For SiC (wurtzite), the biaxial strain in the (0001) plane that gives a density of 3.16 g/cm³, within 0.01 g/cm³, is sought with r2SCAN calculations in GPAW. Available settings for runs: -0.75, 0, +0.75 and +1.5 %, and none in between.

Starting at +1.5 % gives 3.12 g/cm³.

The current value is too low. As stretching a crystal usually lowers its density, the search steps to +0.75 % and obtains 3.16 g/cm³. This is within tolerance of the target, 3.16 g/cm³, and the search ends after two runs.